The uniaxial stress of Ti7NbN8 (C2/m) as a function of strain along [100] under uniaxial stress: locating a target value

The aim here is to find the strain along [100] under uniaxial stress at which the uniaxial stress of Ti7NbN8 (C2/m) comes to 6.2 GPa, within 0.8 GPa. Each step is a PBEsol calculation run in the unnamed plane-wave code. Calculations are available only at -2, -1, +1 and +2 %, so the answer has to be one of these settings.

We begin at +1 % and obtain 4.0 GPa. Because more stretching needs more tensile stress and the current value is too low, the search moves to +2 %. The result there is 8.0 GPa. Neither +1 % nor +2 % gives a result within the tolerance, although 6.2 GPa lies between their results and the two are adjacent settings. The best we can report is +2 %, with 8.0 GPa. A linear estimate places the target near +1.6 %.